# Screening films that contain tin for a wanted electron affinity

Among 9 films that contain tin, the goal is an electron affinity of 3.558 eV, within 0.050 eV. Candidates are calculated individually with LDA using SIESTA 5.4.2. All structures used here come from an earlier relaxation with PBEsol. For each candidate we already have the band gap from earlier calculations:

| candidate | crystal structure | film | band gap (eV) |
|---|---|---|---|
| GeSn2C(100) | Pmn2_1 | 3.9 Å | 0.765 |
| Hf2CoAuSn2(11-20) | R3m | 4.4 Å | 0.168 |
| Si3SnC4(11-20) | P3m1 | 6.4 Å | 0.699 |
| Ge3Sn(11-20) | R3m | 8.3 Å, H-capped | 0.761 |
| GeSnTeSe(11-20) | R3m | 4.2 Å | 0.834 |
| Si2Ge3Sn(11-20) | P3m1 | 8.1 Å, H-capped | 1.158 |
| SnO2(001) | P4_2/mnm | 8.0 Å | 0.369 |
| GeSn(11-20) | R-3m | 4.3 Å, H-capped | 1.499 |
| Sn5Se4S(11-20) | R-3m | 8.4 Å | 0.694 |

Earlier results for films that contain tin suggest that a larger band gap usually goes with a smaller electron affinity, and we use that to guide the choice. First up is Hf2CoAuSn2(11-20), and its electron affinity is 4.043 eV. The value is above the target. A crystal with a larger band gap is needed, so I took SnO2(001) (band gap of 0.369 eV), and it gives 6.195 eV. The rule of thumb fails for SnO2(001), whose result is further off. The band gap is only part of the picture, so the search continues. Since the result is too high, I moved to a crystal with a larger band gap, namely GeSn(11-20) (1.499 eV), which gives 3.542 eV. This crystal matches the target within tolerance, which ends the search.